Target: a volume per atom of 13.17 Å³ for Co3NiRuSi10 (Imm2), tolerance 0.02 Å³. Variable: biaxial strain in the (001) plane. Calculations: r2SCAN in VASP. Only the settings 0, +1, +2 and +3 % can be run.

The first run, at 0 %, gives 13.04 Å³. Status: too low. Because stretching a crystal usually gives it more volume, the search moves to +2 %, which yields 13.26 Å³. A straight line through the last two runs reaches the target at about +1.2 %. The nearest available setting is +1 %, which gives 13.16 Å³. The target of 13.17 Å³ is met within tolerance, and the search stops here.